# Adjusting biaxial strain in the (010) plane to reach a target density in LaYTa2O8 (P2)

For LaYTa2O8 (P2), the biaxial strain in the (010) plane is varied until the density comes to 7.590 g/cm³ within 0.020 g/cm³, with each run calculated by PBEsol in VASP. At present, the calculations can be carried out at -2, -1, 0, +1 and +2 % only.

A first run at -2 % comes out at 7.882 g/cm³.
At present the value is too high. Physics tells us that stretching a crystal usually lowers its density, so 0 % comes next. Its result is 7.730 g/cm³.
Next, +2 % is chosen as the setting nearest to +1.8 %, where a straight line through the last two runs meets the target. It gives 7.581 g/cm³.
Being within the tolerance, this result concludes the search.